### Search over pressure for a target lattice parameter c of PbSb2O6 (P-31m)

Calculations (r2SCAN, VASP 6.6.1) are used to find at which pressure the lattice parameter c of PbSb2O6 (P-31m) equals 5.305 Å, to within 0.010 Å. Only the settings 0, 2.5, 5 and 7.5 GPa are available for calculation.

The search begins at 0 GPa, which gives 5.405 Å. Because pressure usually shortens the lattice parameters, and the value obtained so far is too high, the search was moved to 2.5 GPa. This run gave 5.307 Å. The result lies within the tolerance of the target, so the search was ended after two runs.